# Finding the strain along [100] under uniaxial stress that gives TiNbN2 (C2/m) the wanted uniaxial stress

The question here is at which strain along [100] under uniaxial stress the uniaxial stress of TiNbN2 (C2/m) reaches -4.71 GPa, within 0.50 GPa. We answer it with PET-OMAD-S calculations in UPET. The available settings are -1.6, -0.8, +0.8 and +1.6 %, and no others can be run.

Our first run is at +1.6 %, with a result of 4.57 GPa. Given that more stretching needs more tensile stress, and with the last value too high, the search moves on to +0.8 %. That run gives 2.44 GPa.

Drawing a straight line through the last two results puts the target near -1.89 %. We run the closest setting, -1.6 %, and get -5.03 GPa. That meets the target: at -1.6 % we get -5.03 GPa, close enough to -4.71 GPa. It took three runs in total.

Here are all the runs described above, in the order we did them:

\begin{tabular}{lr}
\hline
strain (\%) & uniaxial stress (GPa) \\
\hline
1.6 & 4.57 \\
0.8 & 2.44 \\
-1.6 & -5.03 \\
\hline
\end{tabular}